We determine, with PBEsol calculations in the unnamed code, the uniaxial strain along z that brings the minimum direct gap of Ga2O3 (corundum) to 2.87 eV within 0.02 eV. Calculations are available only at 0, +0.75, +1.5, +2.25 and +3 %.

We start at 0 %, which gives 2.95 eV.
With the extreme setting already giving too high a value, only settings in one direction are left to test. Next is +1.5 %, with a result of 2.78 eV.
From a linear estimate through the last two points, the target lies at about +0.71 %. The run at the nearest available setting, +0.75 %, gives 2.87 eV.
The result lies within the tolerance, so the search stops here.

The complete sequence of runs described above is given in the following table.

| strain (%) | minimum direct gap (eV) |
|---|---|
| 0 | 2.95 |
| 1.5 | 2.78 |
| 0.75 | 2.87 |